Finding the strain along [001] under uniaxial stress that gives PdSe2 (Pa-3) a chosen transverse strain

At what strain along [001] under uniaxial stress is the transverse strain of PdSe2 (Pa-3) equal to −0.8 %, within 0.1 %? rev-vdW-DF2 calculations in VASP 6.6.1 give the answer. The available settings are -2.4, -1.2, +1.2 and +2.4 %, and no others can be run.

A run at +1.2 % yields −0.5 %. The value so far is too high. Since a crystal that is stretched in one direction usually shrinks across it, the next setting is +2.4 %. It gives −1.0 %. No available setting reaches −0.8 % within the tolerance. The results for +1.2 % and +2.4 %, which are neighbours, enclose it. Of these, +2.4 % is closer, giving −1.0 %. Drawing a straight line between them, the target is met near +1.9 %.